I tried to determine the strain along [1-100] under uniaxial stress at which SnS2 (R-3m) reaches a volume per atom of 23.86 Å³, allowing a deviation of 0.03 Å³. All runs were done with HSE06+D3 in VASP. I could only run the calculations at -2.4, -1.2, 0, +1.2 and +2.4 %.

I began with a run at -1.2 %, which gave 23.53 Å³. Because stretching a crystal usually gives it more volume, and my value was too low, I tried 0 % next and obtained 23.68 Å³.

Using the last two runs for a linear estimate, I expected the target at roughly +1.4 %. At +1.2 %, the closest setting I had, the result was 23.84 Å³. Because this result is within the tolerance of the target, I did not need any further runs.